This search aims to identify, among 9 sheets that contain bromine, one whose ionisation energy equals 7.0 eV within 0.1 eV. The ionisation energy of each candidate is computed individually with HSE06 in VASP 6.6.1. Prior to these calculations, the structures had been relaxed with PBEsol.

The band gap of each candidate is known from earlier calculations and is listed below.

| candidate | band gap (eV) |
|---|---|
| Sb2BrClO2 | 2.7 |
| AuBr | 1.4 |
| CrSBr | 2.0 |
| CrAlBr6 | 3.3 |
| NaSbBr4 | 2.7 |
| Bi2BrClO2 | 3.6 |
| GeIBr | 2.7 |
| CdNi2Br6 | 3.5 |
| HgBr2 | 3.3 |

For sheets that contain bromine, the ionisation energy is mostly higher where the band gap is larger, according to earlier results. This relation informs the selection.

The first calculation concerns HgBr2. Its ionisation energy comes out at 7.8 eV.

This is above the target, so a crystal with a smaller band gap is taken next. The choice is CrSBr, whose band gap is 2.0 eV, and it gives 6.9 eV.

The crystal thus meets the target of 7.0 eV, and the search concludes.